At which biaxial strain in the (001) plane does the density of C (diamond) equal 3.503 g/cm³, within 0.010 g/cm³? The question is answered by LCBOP calculations in LAMMPS 22 Jul 2025. Runs are restricted to the settings -1.6, -0.8, 0, +0.8 and +1.6 %.

A first calculation at 0 % gives a value of 3.521 g/cm³.

At this stage the result was too high. It is known that stretching a crystal usually lowers its density. Accordingly, the search moved to +0.8 %, where the calculated value was 3.471 g/cm³.

The target value, 3.503 g/cm³, falls between the results for 0 % and +0.8 %, which are neighbouring settings. Neither result lies within the tolerance, and the search therefore found no suitable setting. The setting 0 % comes closest, with 3.521 g/cm³, and a linear estimate places the target near +0.29 %.